To settle which share of Na replaced by Li yields a band gap of 2.027 eV for NaNO2 (Imm2), within 0.009 eV, a series of PBEsol calculations was run in VASP. Because runs can only be performed at 0, 33.3, 66.7 and 100 %, the question comes down to choosing among these settings.

Starting at 66.7 %, the calculation returns 2.047 eV. Since the value is too high and the direction is not yet known, a second run is made at 33.3 %. It yields 2.120 eV.

The result moved the wrong way, and a run on the other side at 100 % gives 2.002 eV. No available setting delivers the target of 2.027 eV within the tolerance. It lies between the results of the neighbouring settings 66.7 % and 100 %, of which 66.7 % is closer at 2.047 eV. Drawing a straight line between those two results suggests the target would be met at around 81 %.